Which of 12 crystals that contain titanium has a formation energy of −2.225 eV/atom, within 0.090 eV/atom? We calculate the formation energy one candidate at a time with r2SCAN in the unnamed plane-wave code.

Below is the mean nearest-neighbour distance of each candidate, as found in earlier calculations.

| candidate | structure | mean nearest-neighbour distance (Å) |
|---|---|---|
| TiTaC | P3m1 | 2.1519 |
| TiTaVC3 | Imm2 | 2.1378 |
| TiSO5 | Pnma | 1.5570 |
| HfTiO4 | Pmmn | 1.9723 |
| TiCo4Mo5Si6 | Amm2 | 2.3207 |
| Ti2Al3C4 | P6_3/mmc | 2.0391 |
| LiTi2BiO6 | R3 | 1.9313 |
| Sr2TiBiO6 | P4/mmm | 2.1684 |
| TiMoN | R3m | 2.0813 |
| Ti2CuW | P4/mmm | 2.6972 |
| TiTa3Si6Ge2 | C2 | 2.5539 |
| Ti2AlPt | P3m1 | 2.6988 |

Among crystals that contain titanium, a larger mean nearest-neighbour distance has mostly gone with a higher formation energy in earlier results. We use that to guide the choice. We start with TiTaVC3, which gives a formation energy of −0.803 eV/atom. Being too high, this points towards a smaller mean nearest-neighbour distance. The candidate TiSO5, with a mean nearest-neighbour distance of 1.5570 Å, gives −2.223 eV/atom. This is the crystal we were looking for, so the search stops here.